## Search over the biaxial strain in the (0001) plane for a target mean nearest-neighbour distance in TaNbSe3S (P3m1)

At which biaxial strain in the (0001) plane does TaNbSe3S (P3m1) attain a mean nearest-neighbour distance of 2.562 Å (tolerance 0.002 Å)? This is addressed with PBE+D3(BJ) calculations performed in VASP. Calculations are available only at the following settings: -1.5, 0, +1.5 and +3 %.

An initial run at 0 % gives 2.551 Å.
The current value is too low. Since stretching a crystal usually moves its atoms apart, the next run uses +1.5 % and gives 2.562 Å.
This agrees with the target within the tolerance. The search ends after two runs.